For Zr2HfCN2 (P3m1), the density depends on the strain along [0001] under uniaxial stress. The search seeks a density of 9.23 g/cm³, within 0.01 g/cm³. The calculations use UPET with PET-OMAD-S. Calculations are available only at -2.4, -1.2, 0, +1.2 and +2.4 %.

At 0 %, the first result is 9.28 g/cm³. The result so far was too high. Since stretching a crystal usually lowers its density, the next run used +2.4 %. It gave 9.19 g/cm³. A linear estimate from the last two runs puts the target near +1.3 %. The closest setting is +1.2 %, which gives 9.23 g/cm³. The value is within the tolerance of the target, so the search stopped.